Sought is the one among 15 crystals that contain gallium whose formation energy equals -1.4207 eV/atom within 0.1000 eV/atom. Each candidate is calculated in turn with MACE-MPA-0 using MACE.

For each candidate, earlier calculations provide the volume per atom:

```json
[
  {"candidate": "Ti2GaSeS2", "structure": "C2", "volume per atom (Å³)": 16.8},
  {"candidate": "CsGaRe2O6", "structure": "P4/mmm", "volume per atom (Å³)": 13.8},
  {"candidate": "Ga2B2Sb3As", "structure": "Pm", "volume per atom (Å³)": 22.3},
  {"candidate": "Ga4Sb3As", "structure": "Amm2", "volume per atom (Å³)": 28.3},
  {"candidate": "Sc5GaN6", "structure": "P-6m2", "volume per atom (Å³)": 13.1},
  {"candidate": "LiGa2Ir", "structure": "Heusler", "volume per atom (Å³)": 14.0},
  {"candidate": "GaInN2", "structure": "P3m1", "volume per atom (Å³)": 13.8},
  {"candidate": "TiGa2Ag", "structure": "P3m1", "volume per atom (Å³)": 17.1},
  {"candidate": "GaIn2Sb2As", "structure": "Imm2", "volume per atom (Å³)": 31.8},
  {"candidate": "MgAlGaO4", "structure": "R3m", "volume per atom (Å³)": 10.6},
  {"candidate": "La2ScGaO6", "structure": "Fm-3m", "volume per atom (Å³)": 12.7},
  {"candidate": "CaGa2As2", "structure": "R-3m", "volume per atom (Å³)": 23.3},
  {"candidate": "GaMo4Se8", "structure": "F-43m", "volume per atom (Å³)": 21.0},
  {"candidate": "LuGa3O6", "structure": "R3", "volume per atom (Å³)": 10.8},
  {"candidate": "Ga2InN3", "structure": "Cm", "volume per atom (Å³)": 13.0}
]
```

Earlier results for crystals that contain gallium show that those with a larger volume per atom mostly also have a higher formation energy. This guides the choice of candidates.

A first calculation, for Sc5GaN6, yields a formation energy of -1.5875 eV/atom. The next candidate, CsGaRe2O6, has a larger volume per atom (13.8 Å³), as the last result was too low. It gives -1.4107 eV/atom. With this crystal found, the search is complete after two runs.